We search 12 sheets that contain iodine for one whose electron affinity equals 3.02 eV within 0.10 eV. Each candidate requires a calculation with LDA, carried out in SIESTA.

For each candidate, the mean nearest-neighbour distance has already been calculated. These values are collected in the following table.

```
candidate	form	mean nearest-neighbour distance (Å)
ZrIN	single layer	2.39
CuI	single layer	2.58
HfIN	single layer	2.42
CdI2	parallel, I over a deeper I	2.96
MgIBr	single layer	2.75
RbI	single layer	3.52
YIO	single layer	2.58
MgI2	single layer	2.90
KI	single layer	3.37
PbI2	turned 180°, I over I	3.19
InI	single layer	3.16
LiIO4	single layer	1.85
```

Since earlier results for sheets that contain iodine show that a larger mean nearest-neighbour distance mostly comes with a smaller electron affinity, the candidates are chosen with this in mind.

1. We begin with MgI2, which gives 2.91 eV.
2. The result falls short of the target. The next candidate therefore has a smaller mean nearest-neighbour distance: MgIBr (2.75 Å), which gives 2.42 eV.
3. The result for MgIBr moved away from the target, against the rule of thumb, so the mean nearest-neighbour distance is not all that counts. The search continues. Since the value lies below the target, YIO follows, with its smaller mean nearest-neighbour distance of 2.58 Å. It yields 2.99 eV.

This crystal is therefore the one that was sought, and the search ends here.